Searching among crystals of space group P6_3/mmc for a crystal with a chosen density

The aim is to find which of 15 crystals of space group P6_3/mmc has a density of 5.2 g/cm³, within 0.3 g/cm³, calculating one candidate at a time with SevenNet-l3i5 in SevenNet. The table gives the known mean atomic mass of every candidate.

```
candidate,mean atomic mass (u)
CsMgBr3,79.4
Ti3AlN2,33.1
Cr2GaC,46.4
MnCoGe,62.2
MgO,20.2
Ge,72.6
GaRu3,93.2
NaBiO2,66.0
SrCuP,60.7
V2GeC,46.6
Zr2Al3C4,34.6
AlRh3,83.9
Nb2Al3C4,35.0
AlPt2,139.0
Mg4Ga2O7,26.8
```

For crystals of space group P6_3/mmc, earlier results indicate that density is mostly higher where mean atomic mass is higher. The search uses this to pick candidates.

A first calculation on Ti3AlN2 yields 4.6 g/cm³. Since the result is too low, Nb2Al3C4 is chosen next for its higher mean atomic mass of 35.0 u, and it gives 5.1 g/cm³. The search is complete after two runs, since this crystal meets the target.